A target mean nearest-neighbour distance of 2.4882 Å, with a tolerance of 0.0020 Å, is set for Al2CoCu (P4/mmm). The required pressure is located by calculations with PET-OMat-S in UPET. Only the settings 0, 2.5, 5, 7.5 and 10 GPa are available for runs.

The initial calculation is performed at 0 GPa and yields 2.5024 Å.

The value obtained so far is too high. Since pressure usually brings the atoms closer together, 2.5 GPa was run next, and 2.4891 Å was obtained.

This lies within the tolerance of the target, and the search is stopped here.